The biaxial strain in the (10-10) plane required for a given minimum direct gap of ZnSiN2 (P3m1)

For ZnSiN2 (P3m1), the biaxial strain in the (10-10) plane is sought at which the minimum direct gap equals 1.644 eV, within 0.020 eV. Calculations with GLLB-SC, carried out in GPAW, provide the answer. The crystal structures had previously been relaxed with PBEsol, and these calculations were made on the relaxed structures. It should be understood that results can be obtained solely at -1, 0, +1 and +2 %.

The search begins at 0 %, where the value obtained is 1.936 eV.

As the result is too high and its dependence on the setting is not yet known, a second run is carried out at +2 %. The value obtained is 1.647 eV. This result agrees with the target of 1.644 eV within the tolerance, and the search ends after two runs.